We want the strain along [110] under uniaxial stress that brings the lattice thermal conductivity at 300 K of NaF (rock salt) to 15.82 W/(m K), give or take 0.10 W/(m K). Calculations with PBEsol, run in GPAW, are used to find it. We can run at -3, -2, -1 and 0 % and at no other settings.

A first calculation at 0 % comes out at 15.47 W/(m K). As the opening run used the end-most setting and the result was too low, the search can only go one way from here. -2 % gave 16.39 W/(m K).

Drawing a straight line through the last two points puts the target near -0.8 %. We run the nearest available setting, -1 %, and get 16.09 W/(m K). No setting hits the target. -1 % and 0 % are neighbours and 15.82 W/(m K) lies between their results, but neither is within the tolerance. Closest is -1 % at 16.09 W/(m K). A straight line between the two reaches 15.82 W/(m K) at about -0.6 %.